Our task is to find the pressure that brings the volume per atom of YNbO4 (P-4m2) to 11.0 Å³, within 0.1 Å³. Each trial is a calculation with SevenNet-l3i5, run in SevenNet 0.13.0. The choice is restricted. Runs are possible at 0, 3, 6 and 12 GPa, and not at values in between.

Our first run is at 0 GPa. It yields 11.8 Å³. Here the result is too high. Since pressure lowers the volume per atom, we can tell where to look rather than guess. The next run uses 6 GPa, and it yields 11.3 Å³. Following the straight line through the last two runs leads to about 9.6 GPa. So the next run is at 12 GPa, which yields 11.0 Å³. We are now within the tolerance, and the search is complete.